At which strain along [111] under uniaxial stress does the band gap of ZnTe (zinc blende) come to 1.156 eV, within 0.004 eV? I answered this with PBEsol calculations in the unnamed code. The available settings are 0, +0.5, +1 and +1.5 %. No runs are possible between or beyond these values.

At +1 %, the first run gave 1.183 eV.

The value is too high, and one run alone does not show the direction. A second run at +1.5 % gave 1.154 eV.

Since this lies within the tolerance, no further runs were needed. The search took two runs in total.